Target: an elastic constant C13 of 70 GPa (tolerance 5 GPa) among 13 crystals of space group P3m1 that contain carbon. I run PET-MAD-S 1.6 in UPET on one candidate after another. From earlier calculations I already have the formation energy of each candidate:

| candidate | formation energy (eV/atom) |
|---|---|
| Si4SnC3 | 0.3490 |
| TaNbC2 | -0.7167 |
| Si4SnC5 | -0.0059 |
| TaW3CN3 | -0.4117 |
| NbW3CN3 | -0.4198 |
| Ta2VCN2 | -1.0478 |
| Ti3Al2WC2 | -0.6712 |
| VW3CN3 | -0.4383 |
| TaSi4C5 | -0.2057 |
| Nb4P3C | -0.7701 |
| Ti2W3CN4 | -0.9176 |
| Ge5PbC6 | 0.6255 |
| TiSi2C3 | -0.2643 |

Among crystals of space group P3m1 that contain carbon, a higher formation energy has mostly gone with a lower elastic constant C13 in earlier results, so I let the formation energy guide my choice.

1. For NbW3CN3, the first candidate, the elastic constant C13 is 181 GPa.
2. Since the value is too high, I pick Ge5PbC6, whose formation energy is higher at 0.6255 eV/atom. Result: 56 GPa.
3. Linear estimate: a formation energy of about 0.5084 eV/atom. Among the remaining crystals Si4SnC3 comes closest at 0.3490 eV/atom. It gives 71 GPa.

This is the crystal I was looking for, and the search ends after three runs.